The aim was to find which of 11 crystals that contain gallium has a Debye temperature of 515 K to within 20 K. Candidates were calculated one after another with VASP at the LDA level. Earlier calculations provide the mean nearest-neighbour distance for every candidate. These values are given below.

| candidate | structure | mean nearest-neighbour distance (Å) |
|---|---|---|
| Ga3As2P | I-4m2 | 2.3887 |
| Al2Ga2InP5 | Imm2 | 2.3673 |
| Al5GaN6 | P31m | 1.8836 |
| GaAgTe2 | I-42d | 2.6384 |
| Al2GaSbP2 | P3m1 | 2.3946 |
| YSc2GaN4 | P4/mmm | 2.1090 |
| Mg2GaAgTe4 | I-42m | 2.6620 |
| LuAl2GaO6 | R3 | 1.9137 |
| GaInN2 | Pmn2_1 | 1.9737 |
| VGaO4 | Cmcm | 1.7406 |
| GaB2SbAs2 | P3m1 | 2.1844 |

The choice of the next candidate was based on earlier results for crystals that contain gallium, according to which a larger mean nearest-neighbour distance is mostly accompanied by a lower Debye temperature.

1. The search was started with Al5GaN6, giving 853 K.
2. A crystal with a larger mean nearest-neighbour distance was required, since the result was too high. For Ga3As2P, with 2.3887 Å, the calculation yielded 369 K.
3. A straight line through the last two results put the target at a mean nearest-neighbour distance of about 2.2363 Å. Of the candidates left, GaB2SbAs2 came nearest, at 2.1844 Å, and gave 454 K.
4. According to a linear estimate, the target corresponded to a mean nearest-neighbour distance of about 2.0378 Å. The next candidate was GaInN2 (1.9737 Å), which gave 481 K.
5. As the value was too low, LuAl2GaO6 was taken next because of its smaller mean nearest-neighbour distance of 1.9137 Å. A value of 595 K was obtained.

The search was ended without a match after five runs. From the results obtained and the rule used to guide the search, the wanted crystal would be expected to have a mean nearest-neighbour distance between 1.9137 Å and 1.9737 Å, but none of the untried candidates falls within this interval. The closest value was found for GaInN2, at 481 K.